Target: a lattice parameter a of 4.2443 Å for SiC (zinc blende), within 0.0060 Å. The setting varied is pressure, and each run is carried out with SCAN in VASP 6.6.1. The workflow supports runs at the following settings only: 0, 5, 10 and 20 GPa.

The search begins with a run at 0 GPa. The result is 4.3511 Å.

Because pressure usually shortens the lattice parameters and the current value is too high, the workflow selects 10 GPa as the next setting. It returns 4.2918 Å.

A straight line through the last two runs reaches the target at about 18.0 GPa. The nearest available setting is 20 GPa, which gives 4.2409 Å.

With this value inside the tolerance, the workflow finishes.